The net spin moment per atom of crystals of space group I4/mmm and the search for a target value

The aim was to find, among 10 crystals of space group I4/mmm, a crystal with a net spin moment per atom of 0.92 μB within 0.05 μB. Calculations used PBEsol in CP2K, one candidate after another.

The table below lists the density of states near the Fermi level of each candidate from earlier calculations.

\begin{tabular}{lr}
\hline
candidate & DOS within 0.2 eV of the Fermi level (states/eV per atom) \\
\hline
CaCo2As2 & 0.54 \\
Mn3Ga & 0.76 \\
La2Co2Se2O3 & 0.37 \\
BaCrSb2 & 0.78 \\
Sr2Fe2Se2OF2 & 0.34 \\
Co2Cu & 1.32 \\
CoPt2 & 0.90 \\
Fe2Ni & 0.76 \\
BaMn2As2 & 0.15 \\
BaMn2Bi2 & 0.13 \\
\hline
\end{tabular}

Earlier results for crystals of space group I4/mmm show that those with a higher density of states near the Fermi level mostly have a larger net spin moment per atom. We used this to guide the choice. BaMn2As2 was calculated first. It gives 0.00 μB. The result falls short of the target. Mn3Ga, with its higher density of states near the Fermi level of 0.76 states/eV per atom, gives 0.42 μB. The value is too low. The next candidate, CoPt2, has a higher density of states near the Fermi level of 0.90 states/eV per atom and gives 0.90 μB. This is the crystal that was sought.